One by one, 11 crystals that contain germanium can be calculated with PBE in CP2K. The question is which of them has an effective electron mass of 0.34 mₑ, within 0.01 mₑ. The structures themselves come from an earlier relaxation with PBEsol.

The table shows the minimum direct gap for every candidate, taken from earlier calculations.

| candidate | minimum direct gap (eV) |
|---|---|
| SiGe3O8 (Immm) | 2.3 |
| Si2Ge3Sn (Imm2) | 0.6 |
| Y2GeS4 (I-4m2) | 1.4 |
| HfGeO4 (P-4m2) | 1.2 |
| ZrHfSi2Ge4O16 (C2/m) | 1.7 |
| Si3GeO8 (P-4) | 5.6 |
| Si2Ge3SnN8 (Imm2) | 2.2 |
| SiGe5N8 (Cc) | 2.9 |
| SiGeO4 (Pmn2_1) | 2.8 |
| Si7Ge3 (R3m) | 1.0 |
| Si4GeC5 (P3m1) | 3.1 |

Within crystals that contain germanium, earlier results link a larger minimum direct gap to a larger effective electron mass in most cases. That link steers the choice.

1. First up is Si2Ge3SnN8, which gives 0.25 mₑ.
2. That is too low, so the next candidate should have a larger minimum direct gap: SiGe5N8, at 2.9 eV. It gives 0.31 mₑ.
3. A linear estimate from the last two results points to a minimum direct gap near 3.2 eV. The closest remaining candidate is Si4GeC5, with 3.1 eV, and its result is 0.34 mₑ.

This crystal meets the target, and the search stops here.